## A target volume per atom sought across crystals of space group P2_13

Calculations with PBE in Quantum ESPRESSO 7.5 are used to find, among 12 crystals of space group P2_13, one whose volume per atom equals 14.7 Å³ within 0.4 Å³. One candidate is calculated at a time. The mean atomic mass, known for all candidates, is given in the table below.

```
candidate  mean atomic mass (u)
GaPt                        132
OsSi                        109
AlPt                        111
PdSeS                        72
NiSi                         43
MnPb                        131
CrSi                         40
SrPtSi                      104
FePb                        132
FeSi                         42
MnGe                         64
PdSi                         67
```

Earlier results for crystals of space group P2_13 show that those with a higher mean atomic mass mostly have a larger volume per atom. This guides the choice of the next candidate. The first candidate is FePb, with a volume per atom of 19.7 Å³. As the result exceeds the target, the next candidate should have a lower mean atomic mass. PdSeS, with 72 u, yields 19.1 Å³. To bring the result down, a crystal with a lower mean atomic mass is chosen, namely CrSi at 40 u, and it yields 12.1 Å³. A straight line through the last two results puts the target at a mean atomic mass of about 52 u. Of the remaining candidates, NiSi comes nearest (43 u) and gives 11.5 Å³. Contrary to the tendency assumed, NiSi gives a result further from the target. Other factors besides the mean atomic mass evidently play a part. Since the result is below target, PdSi is chosen for its higher mean atomic mass of 67 u. It gives 14.6 Å³. The result is close enough to 14.7 Å³, so this is the crystal that was looked for. The search took five runs.